We look for the biaxial strain in the (001) plane at which the mean nearest-neighbour distance of MgZn5O6 (Cm) reaches 2.013 Å, within 0.001 Å, and answer this with PBE calculations in VASP. At present the workflow accepts just the settings 0, +0.8, +1.6 and +2.4 %.

Our first run uses 0 % and returns 1.997 Å. The current value is too low, and stretching a crystal usually moves its atoms apart. The next run therefore uses +0.8 % and returns 2.004 Å. By a linear estimate, the target lies at about +1.83 %. The run at +1.6 %, the nearest available setting, gives 2.011 Å. The last step goes the right way but not far enough, so we continue to +2.4 %. It gives 2.017 Å. The search ends without a match. Settings +1.6 % and +2.4 % are neighbours and enclose 2.013 Å, yet both miss the tolerance. Of the two, +1.6 % gives the closer value, 2.011 Å, and a linear estimate places the target near +1.87 %.